## Finding a suitable effective electron mass among crystals that contain indium

Using PBE in VASP, we calculate the effective electron mass of 13 crystals that contain indium one at a time until one reaches 0.438 mₑ, within 0.010 mₑ. As a starting point, the following table gives the minimum direct gap of each candidate, taken from earlier calculations.

| candidate | structure | minimum direct gap (eV) |
|---|---|---|
| AlIn4AsP4 | Cm | 0.57 |
| Sc2GaIn3N6 | Cm | 0.78 |
| InS | Pnnm | 1.70 |
| Na2LiInP2 | P-4m2 | 0.45 |
| Ba2NbInO6 | Amm2 | 2.81 |
| Ga3InB4O12 | R32 | 2.59 |
| Hf2InAgO6 | I-42m | 1.07 |
| Al5Ga2InN8 | P-42m | 2.37 |
| ScAl2InO6 | P-3m1 | 2.97 |
| Ga2InP3 | R3 | 0.80 |
| Al2In4AsP5 | Pm | 0.80 |
| AlGaInP3 | Imm2 | 1.36 |
| AlInB2N4 | P-4m2 | 1.71 |

For crystals that contain indium, earlier results indicate that the effective electron mass is mostly larger where the minimum direct gap is larger. This relation helps in choosing which candidate to try.

A first calculation on Ga2InP3 yields 0.094 mₑ. Being below the target, this result leads us to AlGaInP3, which has a larger minimum direct gap of 1.36 eV. The calculation returns 0.130 mₑ. As the value is too low, the next candidate should have a larger minimum direct gap. For InS, with 1.70 eV, the calculation gives 0.411 mₑ. The last two results, joined by a straight line, point to a minimum direct gap of about 1.73 eV. We take AlInB2N4, whose minimum direct gap of 1.71 eV is closest, and obtain 0.373 mₑ. The result for AlInB2N4 moved away from the target, against the rule of thumb, so the minimum direct gap is evidently not all that matters. The search continues. Since the value is too low, we move to a crystal with a larger minimum direct gap, namely Al5Ga2InN8 at 2.37 eV. Its result is 0.238 mₑ. Against the guiding tendency, Al5Ga2InN8 ends up further from the target, a reminder that the minimum direct gap is not all that counts. We carry on. Being below the target, this result leads us to Ga3InB4O12, which has a larger minimum direct gap of 2.59 eV. The calculation returns 0.443 mₑ. At 0.443 mₑ, Ga3InB4O12 satisfies the target, so the search stops here.